Picking from crystals of two elements by density

Which of these 9 crystals of two elements reaches a density of 15.85 g/cm³ within 0.10 g/cm³? Running them in turn with PBE in the unnamed plane-wave code. Candidates and their mean atomic mass, known in advance:

\begin{tabular}{lr}
\hline
candidate & mean atomic mass (u) \\
\hline
Sr4Ir (Pm-3m) & 108.5 \\
ScS (rock salt) & 38.5 \\
Zn2S (CdI2 type) & 54.3 \\
K2H (I4/mmm) & 26.4 \\
Cd4S (P6/mmm) & 96.3 \\
Si5Se (P6/mmm) & 36.6 \\
Re3B2 (P-3m1) & 116.0 \\
NaTi3 (Cu3Au type) & 41.6 \\
ZrH5 (R-3m) & 16.0 \\
\hline
\end{tabular}

We pick using a trend seen before in crystals of two elements. Those with a higher mean atomic mass mostly have a higher density. The trend is not assumed beyond crystals of two elements.

1. ScS first. Result: 3.60 g/cm³.
2. Too low a result points to a higher mean atomic mass, and Re3B2, at 116.0 u, is calculated next, yielding 15.81 g/cm³.

This is the one. We stop here.